The aim here is to find the share of Ga replaced by Al at which the volume per atom of Ga5InN6 (Pm) reaches 12.45 Å³ within 0.05 Å³, using PBE calculations in VASP. Runs are available at 0, 40, 60, 80 and 100 % and at no other settings, which means the setting in question can only be one of these.

The first run, at 60 %, gives 11.83 Å³.

As the result is too low and the direction of change is not yet known, the next run is placed at 40 %, which yields 12.02 Å³.

The last step went in the right direction but not far enough, so the next run goes further, to 0 %, and gives 12.44 Å³.

This satisfies the tolerance, and the search is complete.